At which strain along [100] under uniaxial stress does the maximum atomic spin moment of Mn3FeNiPd3 (Imm2) come to 3.71 μB, within 0.01 μB? This is determined with AM05 in VASP. Prior to these calculations, the structures had been relaxed with PBEsol. No settings other than -3, -1.5, 0, +1.5 and +3 % were considered in the runs.

At 0 %, the first run yields 3.66 μB. With the value too low and only one run available, the direction is unknown. A second run is therefore made at +3 %, giving 3.71 μB. This meets the target: at +3 %, 3.71 μB is obtained, after two runs in all.